Here the task was to find, among 10 crystals that contain germanium, a crystal with a formation energy of -0.3834 eV/atom (tolerance 0.0900 eV/atom). We worked through them one by one with MACE-MPA-0 calculations in MACE. The table below gave the mean nearest-neighbour distance for every candidate, taken from earlier calculations.

\begin{tabular}{lrr}
\hline
candidate & structure & mean nearest-neighbour distance (Å) \\
\hline
Si11GeSn2C2 & Cm & 2.183 \\
Ge2SeS3 & Imm2 & 2.448 \\
Li4GeO4 & Cmcm & 1.876 \\
Hg2Ge2Sb3P & C2 & 2.566 \\
Hf2GeO6 & P-3m1 & 2.104 \\
Co4Ni4Si5Ge3 & Pm & 2.307 \\
CdGeO3 & R-3c & 1.996 \\
Mg2GeH2O5 & Imm2 & 1.530 \\
SiGe9 & R3m & 2.454 \\
Li4Hg2SiGeO8 & Pm & 1.857 \\
\hline
\end{tabular}

The choice was guided by earlier results for crystals that contain germanium, where those with a larger mean nearest-neighbour distance mostly also had a higher formation energy.

1. Our first calculation was for Li4GeO4 and gave a formation energy of -2.1057 eV/atom.
2. The value was too low. Next came Co4Ni4Si5Ge3, a crystal with a larger mean nearest-neighbour distance (2.307 Å), and it gave -0.4334 eV/atom.

That matched the target of -0.3834 eV/atom, and the search ended after two runs.